# Matching a wanted minimum direct gap within crystals that contain zirconium

One candidate at a time, PBEsol calculations in CP2K 2026.2 give the minimum direct gap of 13 crystals that contain zirconium, until one reaches 3.379 eV within 0.070 eV.

The candidates and their formation energies, as found in earlier calculations, are these:

```
candidate   structure  formation energy (eV/atom)
ZrHf2Pb3O9       Cmmm                      -2.601
ZrSnPb2O6        Amm2                      -1.903
KBaZrNbO6       F-43m                      -3.001
BaSrZrTiO6      F-43m                      -3.294
ZrHfPb2O6        I4/m                      -2.632
CaZr2PbO6        P4mm                      -2.886
ZrTiSn2O6       Fm-3m                      -2.379
KLaZr2O6         Pmm2                      -3.265
Sr2ZrTiO6       Fm-3m                      -3.311
ZrSiO4       P2_12_12                      -2.928
ZrSnPb2O6          Pm                      -1.965
BaZrO3         I4/mcm                      -3.384
ZrHf2TiSe8      I-42m                      -1.010
```

Previous work on crystals that contain zirconium shows that their formation energies and minimum direct gaps mostly move in opposite directions, which guides the selection. Starting with ZrSnPb2O6 (Amm2), we obtain a minimum direct gap of 2.169 eV. This is too low, so a crystal with a lower formation energy is next: ZrSiO4, with -2.928 eV/atom. It gives 3.175 eV. The last two results, joined by a straight line, reach the target at a formation energy of about -3.136 eV/atom. Next comes KLaZr2O6, the closest left at -3.265 eV/atom, which gives 3.412 eV. That settles the search: this crystal is the one wanted.